# Finding a crystal with a wanted minimum direct gap among crystals that contain vanadium

This search goes through 10 crystals that contain vanadium to find one with a minimum direct gap of 0.5 eV, within 0.1 eV. The minimum direct gap is calculated with SCAN in VASP 6.6.1, one candidate at a time. For the geometry, the structures were taken as relaxed earlier with r2SCAN.

Before starting, here is the mean atomic mass of each candidate, which is already known.

| candidate | structure | mean atomic mass (u) |
|---|---|---|
| BiVO4 | I4_1/a | 54.0 |
| Ta2NbVO10 | Pm | 47.6 |
| V2CdO6 | C2/m | 34.5 |
| Mg2VInO6 | Cc | 31.0 |
| V2O5 | P2_1/c | 26.0 |
| K2TaVO6 | P4/mmm | 40.6 |
| VBiSe4 | Cmcm | 96.0 |
| NbVIr2O8 | Cmm2 | 54.7 |
| Ta3VSe10 | Amm2 | 98.8 |
| VGaO4 | C2/m | 30.8 |

Among crystals that contain vanadium, those with a higher mean atomic mass have mostly shown a smaller minimum direct gap in earlier results. That rule guides the choice here.

1. Starting with BiVO4, the calculation yields 2.4 eV.
2. The value lies above the target. A crystal with a higher mean atomic mass is therefore next: Ta3VSe10, whose mean atomic mass is 98.8 u. It gives 0.5 eV.

Here we have found the crystal we wanted, after two runs.